This section searches for the thickness of a film with (110) faces that brings the band gap of ZnS (zinc blende) to 3.9 eV, to within 0.1 eV, using HSE06@PBE calculations in GPAW 26.7.0. The calculations start from structures that had been relaxed beforehand with PBE. For this question the available settings are 3.9, 7.7, 11.6 and 15.4 Å. No other values can be computed.

The first run, at 11.6 Å, gives 3.4 eV. This lies below the target. To see which way the value moves, a second run is made at 3.9 Å, which gives 3.9 eV. The target, 3.9 eV, is reached within the tolerance, so the search ends.